At which biaxial strain in the (001) plane does the volume per atom of MgCdS2 (P-4m2) come to 24.208 Å³, within 0.010 Å³? Calculations with PBEsol in CP2K 2026.2 answer this. Runs are available only at the following settings: 0, +1, +2 and +3 %.

At 0 %, the starting point, the result is 24.099 Å³.
The value so far is too low. Since stretching a crystal usually gives it more volume, the next setting to try is +2 %, and it gives 24.295 Å³.
From a straight line through the two latest results, the target should be reached at roughly +1.1 %. At +1 %, the nearest setting available, the result is 24.209 Å³.
That falls within the tolerance, which completes the search in three runs.